# Selecting from crystals of space group R-3m that contain fluorine by longitudinal speed of sound

This search aimed to find, among 14 crystals of space group R-3m that contain fluorine, one whose longitudinal speed of sound came within 0.090 km/s of 4.936 km/s. Each candidate was calculated in turn with SevenNet-0 using SevenNet. The mean atomic mass of each candidate was already known and is listed in the following table.

```
candidate  mean atomic mass (u)
BaReF6                    54.69
LiTlF4                    47.89
SrPbF4                    61.80
Cs2ClF                    80.07
LiScF4                    21.31
CsNaF2                    48.47
KYF4                      34.00
NaScF4                    23.99
CdSnF4                    51.19
Sr2NF                     52.06
LiSbF4                    34.12
ScAgF4                    38.14
BaPbF6                    57.31
NaYF4                     31.31
```

Earlier results for crystals of space group R-3m that contain fluorine showed that those with a higher mean atomic mass mostly had a lower longitudinal speed of sound, and this guided the choice of candidates.

The first candidate was SrPbF4, whose longitudinal speed of sound came out as 4.075 km/s.

To bring the value up, the search moved to a lower mean atomic mass: LiTlF4, with 47.89 u, gave 3.519 km/s.

The result for LiTlF4 moved away from the target, against the rule of thumb, which showed that the mean atomic mass was not all that mattered. The search was continued. Since the result was too low, the next candidate was chosen with a lower mean atomic mass. This was NaScF4 (23.99 u), which gave 5.593 km/s.

A straight line through the last two results placed the target at a mean atomic mass of about 31.56 u. Of the remaining candidates, NaYF4 came nearest, with 31.31 u, and gave 4.951 km/s.

This crystal therefore matched the target of 4.936 km/s, and the search was complete after four runs.